Matching a required surface energy within films with (11-20) faces

Which of 15 films with (11-20) faces has a surface energy of 1.195 J/m², within 0.100 J/m²? Surface energy is calculated for one candidate at a time with r2SCAN in the unnamed plane-wave code. Values of the mean nearest-neighbour distance, known from earlier calculations, are:

| candidate | crystal structure | film | mean nearest-neighbour distance (Å) |
|---|---|---|---|
| Ga5As3P2(11-20) | R3m | 3.9 Å | 2.34 |
| CuSiAsS(11-20) | R3m | 7.5 Å | 2.21 |
| HfCdO3(11-20) | R3c | 5.5 Å | 2.03 |
| CdS(11-20) | wurtzite | 4.2 Å | 2.46 |
| NbWCN(11-20) | P3m1 | 4.4 Å | 2.08 |
| RbSbF6(11-20) | R-3 | 3.9 Å | 2.00 |
| LiNbO3(11-20) | R3c | 7.8 Å | 1.87 |
| CsCrS2(11-20) | R-3m | 7.3 Å | 2.61 |
| SrTa2O6(11-20) | P-31m | 10.6 Å | 1.97 |
| MgGeN2(11-20) | P3m1 | 12.8 Å | 1.85 |
| HgZnTe2(11-20) | R3m | 8.9 Å | 2.66 |
| TiNbCN(11-20) | R3m | 9.2 Å | 2.07 |
| Al2O3(11-20) | R-3c | 4.8 Å | 1.80 |
| Zn2Cd2SeS3(11-20) | R3m | 6.0 Å | 2.37 |
| MgTe(11-20) | NiAs type | 6.3 Å | 2.80 |

Among films with (11-20) faces, a larger mean nearest-neighbour distance has mostly gone with a lower surface energy in earlier results, and the search uses this. The first candidate is CdS(11-20). Its surface energy is 0.383 J/m². This is too low, so a crystal with a smaller mean nearest-neighbour distance is next: CuSiAsS(11-20), with 2.21 Å. It gives 0.635 J/m². Below target. A candidate with a smaller mean nearest-neighbour distance is taken: HfCdO3(11-20), mean nearest-neighbour distance = 2.03 Å, giving 1.275 J/m². With 1.275 J/m², HfCdO3(11-20) meets the target of 1.195 J/m² after three runs.